Screening crystals that contain lanthanum for a prescribed maximum zone-centre phonon frequency without LO shift

The aim is to find, among 9 crystals that contain lanthanum, a crystal whose maximum zone-centre phonon frequency without LO shift is 390 cm⁻¹ within 20 cm⁻¹. Each candidate is calculated in turn with PBEsol in VASP.

The mean nearest-neighbour distance of each candidate is known from earlier calculations. The values are listed below.

```
candidate   structure  mean nearest-neighbour distance (Å)
SrLaTiAlO6      F-43m                                2.059
LiLa2Rh2       P4/mbm                                2.883
LaYAl2O6        Fm-3m                                2.018
La2ZnSiO6      P4/mmm                                1.987
Na3CaLaSe4      P-43m                                2.842
LaSc2S4I       P4/mmm                                2.584
SrLaInO4         I4mm                                2.165
La2ZrPbO6         R-3                                2.191
LaLuO3         I4/mcm                                2.201
```

We rely on a trend found in earlier results for crystals that contain lanthanum. A larger mean nearest-neighbour distance there mostly comes with a lower maximum zone-centre phonon frequency without LO shift. This trend informs which candidate to try.

For La2ZnSiO6, the first candidate, the maximum zone-centre phonon frequency without LO shift is 891 cm⁻¹.

Too high a result calls for a larger mean nearest-neighbour distance. The candidate LaSc2S4I, at 2.584 Å, gives 315 cm⁻¹.

Since the value is too low, LaLuO3 is taken next for its smaller mean nearest-neighbour distance of 2.201 Å. The result is 770 cm⁻¹.

By the search rule and the results so far, the wanted crystal should have a mean nearest-neighbour distance from 2.201 Å to 2.584 Å. Among the untried candidates, none has a mean nearest-neighbour distance in this range. The search therefore ends here. The closest result is 315 cm⁻¹, obtained for LaSc2S4I.